This entry seeks, among 10 crystals that contain silicon, one with a Young's modulus of 411.15 GPa, within 7.00 GPa. The Young's modulus is calculated for one candidate at a time with PBEsol in VASP 6.6.1.

From earlier calculations, the volume per atom of every candidate is already known:

```
candidate  structure  volume per atom (Å³)
SiGe5          I-4m2                22.264
Mg2SiGeP4        I-4                21.305
HfTaSi2       P4/mmm                17.507
NiSi            Pnma                11.806
BaSi2      CdI2 type                24.437
Ca6SiGeO2      Fm-3m                20.374
Sr2SiO4       I4/mmm                11.926
Si2GeC3       P6_3mc                10.932
NiIrSiGe        Pmm2                13.091
Si5C3          P-43m                12.481
```

For crystals that contain silicon, earlier results show that the Young's modulus is mostly lower where the volume per atom is larger. This rule guides which candidate comes next.

1. The search opens with HfTaSi2, whose Young's modulus comes out as 157.70 GPa.
2. The value is below the target. A candidate with a smaller volume per atom, Si2GeC3 at 10.932 Å³, gives 408.93 GPa.

This crystal matches the target of 411.15 GPa and is the one that was looked for. The search ends after two runs.